Our target is an elastic constant C13 of 26 GPa for SiGe (P-6m2), with a tolerance of 1 GPa. The setting we vary is the biaxial strain in the (0001) plane, and each run uses PBEsol in Quantum ESPRESSO. The workflow can run calculations only at 0, +1.2, +2.4 and +3.6 %.

We start at 0 % and obtain 30 GPa.

The first run used the setting at one end of the available range, and its result was too high. That leaves only the settings on one side, so the workflow moves on to +2.4 %, which gives 21 GPa.

From a straight line through the last two points, the target should lie near +1.1 %. The nearest setting we can use is +1.2 %, and it gives 25 GPa.

Since this is close enough to 26 GPa, within the tolerance, no further runs are needed. The search took three runs in total.